## Finding the thickness of a film with (110) faces at which AgGaS2 (I-42d) attains a chosen minimum direct gap

This section concerns the thickness of a film with (110) faces needed for the minimum direct gap of AgGaS2 (I-42d) to reach 1.773 eV, within a tolerance of 0.030 eV. I ran LDA calculations in GPAW at successive settings. For the geometries, I used structures relaxed beforehand with a different method, PBEsol. Calculations can be carried out only at the following settings: 4, 6, 8 and 10 Å.

I began at 4 Å and obtained 2.633 eV. Starting from an extreme setting gave a value that was too high. With every remaining setting on one side, 8 Å was tried next, and the result was 1.710 eV.

Since the results at 4 Å and 8 Å bracket the target, I chose 6 Å, which lies between them. It gave 1.779 eV. This lies within the tolerance around the target of 1.773 eV, so I ended the search after three runs.